# Finding the biaxial strain in the (0001) plane at which Y (hcp) reaches a target density of states near the Fermi level

This section asks which biaxial strain in the (0001) plane gives Y (hcp) a density of states near the Fermi level of 1.87 states/eV per atom, within 0.01 states/eV per atom, and answers it with PBE calculations in FLEUR. The structures entering these calculations are those obtained earlier by relaxation with PBEsol. Calculations can be done at -1.2, 0, +1.2 and +2.4 % and at no other setting.

A first calculation at 0 % yields 1.94 states/eV per atom. The value is too high. Since a single run does not show the direction, a second one follows at +2.4 % and gives 1.86 states/eV per atom. The result lies close enough to 1.87 states/eV per atom, so the search stops after two runs.